WMo2N3 (P-3m1): finding the biaxial strain in the (0001) plane that gives the wanted density

This entry records a search over biaxial strain in the (0001) plane for WMo2N3 (P-3m1). The target is a density of 11.71 g/cm³, within 0.03 g/cm³, and each run is a PBEsol calculation in VASP. The available runs cover -1.6, -0.8, 0, +0.8 and +1.6 % and nothing in between.

The first run, at +1.6 %, gives 11.46 g/cm³. At this point the value was too low, and it is known that stretching a crystal usually lowers its density. Following that, I tried +0.8 %, which gave 11.59 g/cm³. A straight line through the last two runs reaches the target at about +0.06 %. The nearest setting available is 0 %, which gives 11.72 g/cm³. At 0 % I get 11.72 g/cm³, which meets the target of 11.71 g/cm³. In total I made three runs.